## Search among crystals that contain vanadium for a crystal with a specified maximum zone-centre phonon frequency without LO shift

Among 10 crystals that contain vanadium, the aim was to find one with a maximum zone-centre phonon frequency without LO shift of 467 cm⁻¹ within 20 cm⁻¹. The maximum zone-centre phonon frequency without LO shift was calculated for one candidate at a time with PET-OMAD-S in UPET 0.3.1.

Values of the mean nearest-neighbour distance from earlier calculations are given for all candidates in the table that follows.

\begin{tabular}{lrr}
\hline
candidate & structure & mean nearest-neighbour distance (Å) \\
\hline
VGaS2 & R-3m & 2.39 \\
VGaO4 & I-4m2 & 1.87 \\
NbVCO & R3m & 2.09 \\
VPd & P4/mmm & 2.65 \\
Nb7V & P2/m & 2.75 \\
V2Ga & I4/mmm & 2.55 \\
Li2NbVO6 & R3 & 1.84 \\
Zr3Ti2VC6 & C2/m & 2.19 \\
ZrVN & P4/nmm & 2.08 \\
BiVO4 & I4\_1/a & 1.84 \\
\hline
\end{tabular}

Earlier results for crystals that contain vanadium had shown a tendency for those with a larger mean nearest-neighbour distance to have a lower maximum zone-centre phonon frequency without LO shift, and the search made use of this.

1. A first calculation for Nb7V yielded a maximum zone-centre phonon frequency without LO shift of 198 cm⁻¹.
2. The value was below the target. A crystal with a smaller mean nearest-neighbour distance, VGaS2 at 2.39 Å, was calculated next and yielded 456 cm⁻¹.

This crystal was therefore the one sought, and the search ended.